### Search over biaxial strain in the (0001) plane for a chosen density in ZrHfS4 (P-3m1)

At which biaxial strain in the (0001) plane does the density of ZrHfS4 (P-3m1) come to 5.07 g/cm³, within 0.01 g/cm³? Calculations with PBE+D3(BJ) in VASP are used to answer this. Calculations are available only at the following settings: -1.6, -0.8, 0, +0.8 and +1.6 %.

A first calculation at -1.6 % gives 5.23 g/cm³. As the result to date is too high, and because stretching a crystal usually lowers its density, the search moves to -0.8 %. This gives 5.16 g/cm³. On a straight line through the two latest runs, the target falls at about +0.23 %. At 0 %, the nearest setting, the value is 5.09 g/cm³. That moved towards the target without reaching it, so the search goes further, to +0.8 %, which gives 5.02 g/cm³. The target of 5.07 g/cm³ is bracketed by the neighbouring settings 0 % and +0.8 %, but neither result lies within the tolerance. The closest is 0 %, which gives 5.09 g/cm³. A linear interpolation between the two results suggests that the target would be reached at around +0.23 %. No setting is therefore selected.

The table below lists every run described above, in the order in which it was carried out.

```json
[
  {"strain (%)": -1.6, "density (g/cm³)": 5.23},
  {"strain (%)": -0.8, "density (g/cm³)": 5.16},
  {"strain (%)": 0, "density (g/cm³)": 5.09},
  {"strain (%)": 0.8, "density (g/cm³)": 5.02}
]
```